Crystals that contain silicon: screening by mean nearest-neighbour distance

Target: a mean nearest-neighbour distance of 2.333 Å ± 0.030 Å, sought among 13 crystals that contain silicon. Each candidate is a separate PET-OMat-S calculation in UPET.

The mean atomic mass of each candidate is already known and is listed below.

```
candidate     structure  mean atomic mass (u)
Si4GeSn2C5           Cm                    40
HfSi          NiAs type                   103
Co4Ni4Si3Ge          Pm                    52
TiSi2          fluorite                    35
RuMoSi2            Pmm2                    63
SiC            wurtzite                    20
W3MoSi7Ge          Amm2                    76
Ni7IrSi6Ge2          Pm                    57
Si9Ge7               Pm                    48
SiGe         I2_12_12_1                    50
HfTiSi2            R-3m                    71
LaOs3Si2         P6/mmm                   128
TaSiGe           P3_212                    94
```

Earlier results for crystals that contain silicon show that those with a higher mean atomic mass mostly have a larger mean nearest-neighbour distance, and this guided the choice of candidates.

1. TaSiGe is calculated first and gives 2.634 Å.
2. The value is above the target, so Ni7IrSi6Ge2 is chosen for its lower mean atomic mass of 57 u. Its result is 2.319 Å.

The search ends with this crystal, whose result is within the tolerance.